# Crystals that contain silicon: screening by band gap

Calculations with PBE+D2 in Quantum ESPRESSO are used to identify, among 14 crystals that contain silicon, a crystal with a band gap of 5.517 eV, within 0.200 eV. Candidates are taken one at a time. The mean nearest-neighbour distance of each candidate, known from earlier calculations, is listed in the following table.

```
candidate           mean nearest-neighbour distance (Å)
ZnSiN2 (P3m1)                                    1.7853
Si5Ge3 (P-43m)                                   2.3614
ZrSi (Pnma)                                      2.5861
ZnSiN2 (R3m)                                     1.7831
SiO2 (P6_222)                                    1.6182
Si3N4 (P6_3/m)                                   1.7381
Si3As4 (P6_3/m)                                  2.3906
SiO2 (Fd-3m)                                     1.6148
SiO2 (fluorite)                                  1.9727
MoSi2 (P6/mmm)                                   2.5081
Si4GeC3 (P-43m)                                  1.9903
SiC (zinc blende)                                1.8849
SiGe (zinc blende)                               2.3857
MoSi2 (fluorite)                                 2.5042
```

Previous results for crystals that contain silicon show mean nearest-neighbour distance and band gap varying in opposite directions in most cases, those with a larger mean nearest-neighbour distance having a smaller band gap. This was used to direct the search. Starting with MoSi2 (P6/mmm), the calculated value is 0.000 eV. This result is too low, so a crystal with a smaller mean nearest-neighbour distance is taken next: SiO2 (Fd-3m), with 1.6148 Å. It gives 5.388 eV. Its value lies within the tolerance, and it is thus the crystal sought.